**A target density among crystals of two elements**

Among 11 crystals of two elements, the aim is to find one with a density of 4.2 g/cm³, within 0.4 g/cm³, by calculating the density with mBEEF in VASP for one candidate after another.

The following table gives the known mean atomic mass of each candidate.

| candidate | structure | mean atomic mass (u) |
|---|---|---|
| WSi2 | I4/mmm | 80.0 |
| TaNb6 | I4/mmm | 105.5 |
| LiN3 | C2/m | 12.2 |
| AuGe4 | Ccce | 97.5 |
| VPt | Pmma | 123.0 |
| BeO | P4_2/mnm | 12.5 |
| TaP | rock salt | 106.0 |
| NbMo3 | Immm | 95.2 |
| BP | wurtzite | 20.9 |
| GeSn | zinc blende | 95.7 |
| TaS | NiAs type | 106.5 |

Among crystals of two elements, a higher mean atomic mass has mostly gone with a higher density in earlier results, and this guides the search.

Calculated first, BeO gives 2.9 g/cm³. Too low a result calls for a higher mean atomic mass, and BP, with 20.9 u, gives 3.0 g/cm³. A straight line through the last two results puts the target at a mean atomic mass of about 121.7 u. Of those left, VPt comes nearest (123.0 u), and it gives 14.9 g/cm³. Too high a result calls for a lower mean atomic mass, and WSi2, with 80.0 u, gives 10.1 g/cm³. Taken together, the results so far and the rule guiding the search place the sought crystal at a mean atomic mass between 20.9 u and 80.0 u. None of the candidates not yet computed falls in that range, so the search closes after four runs without a match. The nearest value came from BP, at 3.0 g/cm³.